Screening crystals that contain niobium by Debye temperature

Which of 9 crystals that contain niobium has a Debye temperature of 476 K, within 20 K? The Debye temperature is calculated with PBEsol in VASP, one candidate at a time. Each candidate's volume per atom is available from earlier work, summarised here:

| candidate | structure | volume per atom (Å³) |
|---|---|---|
| Ta2NbCN2 | P3m1 | 10.846 |
| Nb2Ge | CdI2 type | 17.781 |
| Nb2SiS | P6_3/mmc | 15.799 |
| TaNbRuW | F-43m | 15.839 |
| TiNbAl2Ru4 | P4/mmm | 14.001 |
| Zr2NbCN2 | I4mm | 11.642 |
| Ta2NbB6 | R-3m | 9.066 |
| NbW | Cmmm | 16.424 |
| NbAg3S4 | P-43m | 26.069 |

For crystals that contain niobium, earlier data suggest the volume per atom and the Debye temperature mostly move in opposite directions: a larger volume per atom usually means a lower Debye temperature. This steers the search.

First up is Ta2NbB6, which gives 722 K. The result is above the target. Moving to a larger volume per atom, we try Nb2SiS (15.799 Å³), which gives 442 K. The result is below the target. Moving to a smaller volume per atom, we try TiNbAl2Ru4 (14.001 Å³), which gives 488 K. This crystal meets the target, so the search is done.